Among 14 crystals that contain indium, I look for one with a formation energy of -0.9344 eV/atom, allowing 0.0500 eV/atom either way. Each candidate is calculated separately with PBEsol in VASP. Earlier calculations give the mean nearest-neighbour distance of each candidate, listed in the table below.

```
candidate      structure  mean nearest-neighbour distance (Å)
AlIn                Cmmm                                3.045
Sc2AlIn2N5          C2/m                                2.174
Ga4In2SbAs3P2         P1                                2.433
In4SbP3              R3m                                2.575
Al2In4Sb3P3         P3m1                                2.572
Cs2InCuCl6         P-3m1                                2.743
AlGa3In4Sb8        I-4m2                                2.707
ScGaIn2N4          I-4m2                                2.169
Li2InPTe          P4/mmm                                2.588
Mg4Al3In            R-3m                                3.001
AlIn3As4           P-43m                                2.537
ScTaInAs            Pmmn                                2.618
Al5In2P7           I-4m2                                2.398
GaInAg2O4          P-3m1                                2.067
```

Earlier results on crystals that contain indium link a larger mean nearest-neighbour distance to a higher formation energy in most cases, and I rely on that when picking candidates.

1. My first calculation is for Al2In4Sb3P3, and it gives -0.1366 eV/atom.
2. That is too high, so I turn to a crystal with a smaller mean nearest-neighbour distance: GaInAg2O4, whose mean nearest-neighbour distance is 2.067 Å. It gives -1.1734 eV/atom.
3. A linear estimate based on the last two results points to a mean nearest-neighbour distance of about 2.183 Å. With 2.174 Å, Sc2AlIn2N5 is the closest candidate left. It gives -0.9610 eV/atom.

The result for Sc2AlIn2N5, -0.9610 eV/atom, lies within the tolerance, so I stop here.